Reaching a set mean nearest-neighbour distance in Cu3PS4 (Pm) by varying the biaxial strain in the (001) plane

Goal: find the biaxial strain in the (001) plane at which Cu3PS4 (Pm) has a mean nearest-neighbour distance of 2.1823 Å (±0.0010 Å). All runs used PBEsol in Quantum ESPRESSO. Runs are only available at -1.6, -0.8, 0, +0.8 and +1.6 %.

The first run, at 0 %, gives 2.1741 Å. Since stretching a crystal usually moves its atoms apart and the value so far is too low, +1.6 % is the next setting to try. It gives 2.1841 Å.

The target lies between the results at 0 % and +1.6 %, so next is +0.8 %: 2.1792 Å. No setting reaches 2.1823 Å within the tolerance. +0.8 % and +1.6 % are neighbours and bracket it, but both miss. The closest is +1.6 % with 2.1841 Å, and a straight line between the two results crosses 2.1823 Å at about +1.31 %.